Target: a band gap of 4.222 eV, within 0.100 eV. Candidates: 12 crystals that contain scandium. Method: WC in ABINIT, one candidate per run. Before these calculations, all structures had been relaxed with r2SCAN.

Known mean atomic masses of the candidates:

```
candidate   structure  mean atomic mass (u)
ScN         rock salt                  29.5
Y2ScIn3N6          C2                  54.3
Sc2Si2O7        Fd-3m                  23.5
K2ScBO4         F-43m                  24.7
Na3ScCl4F2     I4/mmm                  29.4
YSc2InN4        I-4m2                  43.7
ScAg3Cl4F2     I4/mmm                  54.8
ScBO3            R-3c                  20.8
Sc2AlIn3N6       P2/m                  45.4
ScInN2         Pmn2_1                  46.9
YScO3          P2_1/m                  36.4
ScAu2BiO4       P-3m1                  89.0
```

For crystals that contain scandium, earlier results show mean atomic mass and band gap mostly moving in opposite directions. A higher mean atomic mass therefore points to a smaller band gap. The first run, on ScAg3Cl4F2, yields 2.667 eV. Below the target. Next is YScO3, whose mean atomic mass is lower at 36.4 u, giving 4.094 eV. By a linear estimate from the last two results, the target lies near a mean atomic mass of 34.7 u. The closest candidate left is ScN (29.5 u), which yields 0.000 eV. Against the rule of thumb, ScN lands further from the target. The mean atomic mass alone does not decide the outcome, and the search continues. Since the result lies below the target, Sc2Si2O7 comes next, with a lower mean atomic mass of 23.5 u. Its value is 3.767 eV. A lower mean atomic mass should raise the result, so ScBO3 (20.8 u) follows and gives 4.223 eV. This crystal is the one sought, and the search ends.